Using G0W0@r2SCAN in VASP 6.6.1, we calculate the minimum direct gap of 11 crystals that contain germanium one at a time until one comes to 2.676 eV, within 0.200 eV. Before these calculations, the structures were relaxed with a different method, r2SCAN. The table below lists the known mean atomic mass of each candidate.

| candidate | mean atomic mass (u) |
|---|---|
| Hf2GeN4 (P-3m1) | 69.4 |
| Li2GeF6 (P321) | 22.3 |
| Ge4PbO9 (C2) | 45.8 |
| HfGeO4 (Cmmm) | 52.5 |
| Li4SiGeS6 (P1) | 26.7 |
| Si3GeO8 (Cmmm) | 23.7 |
| ZnGeO3 (R-3) | 37.2 |
| ZrSi2GeO8 (Pm) | 29.0 |
| HfSi2GeO8 (Pm) | 36.3 |
| Ba2ZrGeO6 (Fm-3m) | 53.5 |
| Hf3GeO8 (Cmmm) | 61.3 |

Earlier results for crystals that contain germanium show that those with a higher mean atomic mass mostly have a smaller minimum direct gap, and we use this to guide the choice.

The first candidate is HfSi2GeO8, and its minimum direct gap comes out as 4.271 eV. That is too high, so next comes a crystal with a higher mean atomic mass: Ge4PbO9, whose mean atomic mass is 45.8 u. It gives 5.540 eV. For Ge4PbO9 the result moved the wrong way, against the rule of thumb, which shows that the mean atomic mass does not settle everything. The search continues. To bring the result down, we choose Hf3GeO8, whose mean atomic mass is higher at 61.3 u. The calculation gives 2.784 eV. This crystal meets the target of 2.676 eV within the tolerance, which ends the search after three runs.